Objective: a maximum zone-centre phonon frequency without LO shift of 347 cm⁻¹ ± 1 cm⁻¹ for CrSi2 (P6_222), reached by adjusting the strain along [0001] under uniaxial stress. Method: SevenNet-0, run in SevenNet. The search is confined to 0, +1, +2 and +3 %, since runs are possible at these settings only.

At +2 %, the first calculation yields 340 cm⁻¹. The value falls short of the target. To establish which way to go, a run at 0 % follows. It gives 356 cm⁻¹.

A straight line through the last two runs reaches the target at about +1.1 %. The nearest available setting, +1 %, gives 347 cm⁻¹. This agrees with the target within tolerance, which ends the search.

The runs described above are listed below in the order in which they were carried out.

\begin{tabular}{lr}
\hline
strain (\%) & max. phonon at Γ, no LO shift (cm⁻¹) \\
\hline
2 & 340 \\
0 & 356 \\
1 & 347 \\
\hline
\end{tabular}